Calculations with PBE0 in Quantum ESPRESSO are used to find the pressure at which the band gap of AlBN2 (Pmm2) matches 4.434 eV, with a tolerance of 0.005 eV. Structural relaxation had been carried out beforehand with r2SCAN+D3(BJ), and the resulting structures were used without further change. Runs were possible at 0, 1.5, 3 and 4.5 GPa only, and the discussion below is confined to these settings.

As a starting point, the calculation at 0 GPa gives 4.368 eV. The value obtained at the extreme setting used first is too low. This leaves only the settings on one side to be examined, beginning with 3 GPa, for which the calculation gives 4.435 eV. As this value is within the tolerance of the target, the search is concluded, having required two runs in total. Between the runs, interpolation gives about 2.96 GPa as the setting at which the value would be exactly 4.434 eV.